# Tuning the band gap of KNa2Sb (Heusler) through the pressure

We ask at which pressure the band gap of KNa2Sb (Heusler) reaches 2.242 eV within 0.040 eV, and answer this with G0W0@PBE calculations in VASP 6.6.1. All crystal structures are relaxed beforehand with PBEsol. We compute this quantity only at 0, 1.5, 3 and 6 GPa.

The search begins at 0 GPa, which yields 1.590 eV.

The search starts at one end of the range, where the value turns out too low. The remaining settings all lie on one side, and the run with 3 GPa returns 2.261 eV.

The run at 3 GPa gives 2.261 eV and meets the target of 2.242 eV, after two runs in total.